At which pressure does the mean nearest-neighbour distance of CsHgF3 (cubic perovskite) come to 2.434 Å, within 0.005 Å? Calculations with r2SCAN in VASP 6.6.1 answer this. Calculations can be run only at the following settings: 0, 2.5, 5 and 10 GPa.

At 2.5 GPa, the first calculation gives 2.458 Å. With the result too high, the choice of the next setting follows from the fact that pressure usually brings the atoms closer together. Running 5 GPa gives 2.432 Å. With this result inside the tolerance, the search for 2.434 Å is complete after two runs.